The task is to pick from 10 crystals that contain sodium the one whose mean nearest-neighbour distance is 2.160 Å, to within 0.030 Å. Each candidate in turn is calculated with r2SCAN, using VASP. As a guide, here is the known mean atomic mass of every candidate.

| candidate | mean atomic mass (u) |
|---|---|
| NaAsBrN (R3m) | 48 |
| KNaHCl (I-4m2) | 25 |
| NaLiTa2O6 (R32) | 49 |
| Na3Al2AgB2S8 (C2) | 32 |
| Na2MgSiO4 (Pc) | 20 |
| Na3AlP2 (Ibam) | 26 |
| Na2PtI6 (Fm-3m) | 111 |
| NaAg3Ge2S6 (P1) | 57 |
| NaCuBr2 (R-3m) | 62 |
| Na3Zr3In2C2 (P-4m2) | 60 |

For crystals that contain sodium, earlier results show that a higher mean atomic mass mostly goes with a larger mean nearest-neighbour distance. This guides the choice. Starting with Na3Zr3In2C2, we obtain 2.475 Å. This lies above the target. We move to a lower mean atomic mass and pick Na3Al2AgB2S8 (32 u). It gives 2.171 Å. So Na3Al2AgB2S8 is the answer, with 2.171 Å. In total, two runs were needed.